# Setting thickness of a film with (110) faces to reach a chosen electron affinity in HgZnTe2 (I-42d)

For HgZnTe2 (I-42d), the question is which thickness of a film with (110) faces yields an electron affinity of 3.741 eV, within 0.010 eV. The answer is sought through r2SCAN+rVV10 calculations performed with the unnamed plane-wave code. The admissible settings are limited to 6.7, 8.9, 11.1 and 13.4 Å.

Starting at 11.1 Å, the value obtained is 3.911 eV.

The first value lies above the target. To determine which way to proceed, a second calculation is made at 6.7 Å, giving 3.736 eV. This lies within the tolerance, and the search ends here.